Screening crystals of four elements for a target energy of the first bright exciton

We are given 15 crystals of four elements and wish to find one whose energy of the first bright exciton lies within 0.1 eV of 4.7 eV. The energy of the first bright exciton is computed for a single candidate at a time, with HSE06+BSE in VASP 6.6.1. The crystal structures had been relaxed beforehand with r2SCAN.

For each candidate the refractive index at 589 nm with excitons has been calculated before, and the values are listed in the table.

| candidate | structure | refractive index at 589 nm, with excitons |
|---|---|---|
| Ba3TaNbO8 | R3m | 1.98 |
| MgTi2PbO6 | Pmm2 | 2.29 |
| Mg2TiSnO6 | R3 | 2.12 |
| CsAlC2O6 | R-3 | 1.69 |
| SrCaTi2O6 | R3 | 2.20 |
| KAlC2O6 | R-3 | 1.67 |
| SiBPN4 | R3 | 2.03 |
| Ti2SnPbO6 | I4mm | 2.60 |
| Sc2SiSnO7 | Cm | 1.99 |
| TiZn2SnO6 | R3 | 2.29 |
| SrAl2Ge2O8 | P-3 | 1.70 |
| RbAlC2O6 | R-3 | 1.67 |
| Zr2SiGeO8 | I-4 | 2.15 |
| CuCSN | R3m | 2.41 |
| MgZrTiO5 | Cmc2_1 | 2.15 |

Previous results for crystals of four elements suggest that a higher refractive index at 589 nm with excitons generally accompanies a lower energy of the first bright exciton. The choice of candidate is guided by this.

The first candidate is MgTi2PbO6, whose energy of the first bright exciton comes out at 3.9 eV.

To bring the value up, we move to SiBPN4, whose refractive index at 589 nm with excitons of 2.03 is lower. Its result is 5.2 eV.

A straight line through the last two results puts the target at a refractive index at 589 nm with excitons of about 2.13. Of the candidates left, Mg2TiSnO6 (2.12) comes nearest, and it gives 4.1 eV.

Taking the results so far together with the rule that has guided the search, the crystal we are looking for should have a refractive index at 589 nm with excitons between 2.03 and 2.12. None of the candidates not yet tried falls within that range, so the search ends here. The closest result was that of SiBPN4, at 5.2 eV.